The task is to find, among 9 crystals that contain gold, one with a density of 14.83 g/cm³ ± 0.30 g/cm³. The candidates are calculated one after another with mBEEF in VASP.

The mean atomic mass of each candidate is known beforehand. The values are:

| candidate | structure | mean atomic mass (u) |
|---|---|---|
| In2Au2Sn | P-3m1 | 148.46 |
| Au2Sn | I4/mmm | 170.88 |
| AgAu | Pmmn | 152.42 |
| AuGe4 | Ccce | 97.50 |
| Cu3Au | P6_3/mmc | 96.90 |
| Ba2AuN | R3m | 121.41 |
| NbAu3 | P4/mmm | 170.95 |
| Mg2AuN | R3m | 64.90 |
| In2AgAu2 | P-3m1 | 146.29 |

Among crystals that contain gold, earlier results show a common trend: the higher the mean atomic mass, the higher the density, in most cases. This trend directs the search.

The calculation for NbAu3, the first candidate, gives a density of 16.77 g/cm³. A candidate with a lower mean atomic mass should bring the value down. The next one is In2Au2Sn, whose mean atomic mass is 148.46 u, and it gives 10.57 g/cm³. A straight line through the last two results puts the target at a mean atomic mass of about 163.91 u. Of the remaining candidates, Au2Sn comes nearest (170.88 u) and gives 14.60 g/cm³. With a result this close to 14.83 g/cm³, this crystal is the one looked for, and the search is complete.